## Search over share of Si replaced by As for a specified distance to the site's neighbours of Si2C (C2/m)

The question is at which share of Si replaced by As the distance to the site's neighbours of Si2C (C2/m) reaches 2.0543 Å, within 0.0050 Å. Calculations with PET-MAD-S 1.6 in UPET 0.3.1 are used to answer it. It should be recorded that runs were possible at 0, 4.17, 6.25 and 12.5 % and at no other settings.

The series began at 0 %, with a result of 1.9144 Å. Since the first run already sat at the end of the range and fell short of the target, the only settings left to test are on the opposite side. Setting 4.17 % was taken next and gave 2.0566 Å. This result falls within the accepted tolerance around the target of 2.0543 Å. No further setting was tested. Interpolation between the runs places exactly 2.0543 Å near 4.10 %.